Out of 11 crystals of space group R3 that contain nitrogen, one is sought whose band gap equals 4.336 eV within 0.100 eV. The band gap is computed candidate by candidate with PBE0@PBE in GPAW. The atomic positions and cell shapes had been optimised with PBEsol in advance. The candidates and their known mean atomic masses are listed below.

| candidate | mean atomic mass (u) |
|---|---|
| SrHfC3N6 | 35.11 |
| Si3Ge3N8 | 29.59 |
| Y2GaN3 | 48.26 |
| CsCdN3O6 | 34.85 |
| Al5BN6 | 19.15 |
| Y2AlN3 | 41.14 |
| Zr3Ge3N8 | 43.12 |
| Hf3Sn3N8 | 71.69 |
| Ge3Sn3N8 | 49.01 |
| Hf3Si3N8 | 52.27 |
| Y4AlGaN6 | 44.70 |

In crystals of space group R3 that contain nitrogen, the band gap and the mean atomic mass have mostly varied in opposite directions in earlier results. The search relies on this tendency when choosing candidates.

The calculation begins with Zr3Ge3N8 and yields 4.112 eV.

The value falls short of the target, so the search moves to a lower mean atomic mass. The next candidate, Y2AlN3, has 41.14 u. It yields 4.303 eV.

This crystal is therefore the one sought, and the search ends.